### The mean nearest-neighbour distance of HfSeS (single layer) as a function of share of Hf replaced by Re

We seek the share of Hf replaced by Re that brings the mean nearest-neighbour distance of HfSeS (single layer) to 2.4356 Å. The tolerance is 0.0020 Å. Calculations use PBEsol in GPAW 26.7.0. Calculations are available only at 0, 33.3, 66.7 and 100 %.

The search begins at 0 %, with a result of 2.5912 Å.

The search began at an end of the available settings. That result exceeds the target. The next candidate is 33.3 %, on the only side left. It yields 2.4589 Å.

The value moved the right way but not far enough. Going on to 100 % gives 2.4297 Å.

Runs at 33.3 % and 100 % bracket the target. We try 66.7 %, between them, and obtain 2.4351 Å.

The result lies within the tolerance. The search ends after four runs.